Calculations with PBE in Quantum ESPRESSO serve to locate the pressure at which ZrTiGe2O6 (P4/mmm) reaches a lattice parameter a of 4.0178 Å, within 0.0030 Å. The available settings were limited to 0, 2, 4, 6 and 8 GPa.

Starting at 8 GPa, the calculation gives 3.9741 Å. So far the result is too low, and because pressure usually shortens the lattice parameters, the search moves to 4 GPa. There the calculation gives 4.0028 Å. The last two runs, joined by a straight line, point to about 1.9 GPa. The run is made at 2 GPa, the nearest available setting, with a result of 4.0182 Å. With this value inside the tolerance, the search stops after three runs.